This section searches 14 crystals of space group Pm for one with a bulk modulus of 150.7 GPa within 5.0 GPa. Each candidate's bulk modulus is calculated in turn with PET-MAD-S 1.6, using UPET.

The candidates and their volume per atom, as obtained in earlier calculations, are tabulated below.

```
candidate       volume per atom (Å³)
Al2InSbAs4                      26.5
TaSi5Ge4C2                      16.3
Al2Ga4SbP5                      21.7
GaInAsN                         18.8
Al2In2Sb2AsP                    28.0
MgZnCd6Hg2Te10                  34.4
Al3Ga3Sb2As2P2                  23.9
YSc3Al2N6                       11.6
Cu2Ag3PdSn2                     16.8
TiW2MoGe8                       15.8
ZrHf3Si2N2                      14.9
Sc6AlIn3N10                     11.4
Zr5Hf3Si8                       17.4
Si5GeSnC5                       12.7
```

Among crystals of space group Pm, a larger volume per atom has mostly gone with a lower bulk modulus in earlier results. This trend is used to choose which candidate to try. First to be calculated is TaSi5Ge4C2, with a bulk modulus of 101.2 GPa. The result lies below the target. The next choice, Sc6AlIn3N10, has a smaller volume per atom of 11.4 Å³ and gives 200.3 GPa. Linear estimate from the last two results: volume per atom about 13.9 Å³. Closest remaining candidate: ZrHf3Si2N2, at 14.9 Å³. Result: 146.9 GPa. This meets the target of 150.7 GPa to within tolerance, and the search among the crystals ends.